This page records a search among 11 crystals of three elements for a band gap of 1.185 eV (tolerance 0.100 eV). Calculations were done one by one with LDA in Quantum ESPRESSO. All structures come from an earlier relaxation with PBEsol. For each candidate the mean atomic mass is already known and given here.

| candidate | structure | mean atomic mass (u) |
|---|---|---|
| K4BeSb2 | R-3m | 58.4 |
| HfSiC2 | P3m1 | 57.6 |
| Sr2AsBr | R-3m | 82.5 |
| W4MoN5 | P-6m2 | 90.1 |
| MgSnO3 | R-3 | 38.2 |
| KNbS3 | R3m | 45.6 |
| LiAlO2 | R-3m | 16.5 |
| SrCaSi | Pnma | 51.9 |
| Cr2CuO4 | spinel | 33.1 |
| CuScO2 | P6_3/mmc | 35.1 |
| TiAlAg6 | Pmm2 | 90.3 |

Among crystals of three elements, a higher mean atomic mass has mostly gone with a smaller band gap in earlier results, so I let that guide which candidate to try.

I began with W4MoN5 and got 0.000 eV. Below the target, so I went to a lower mean atomic mass. Sr2AsBr (82.5 u) gives 1.173 eV. This is the crystal I was looking for, so the search ends here.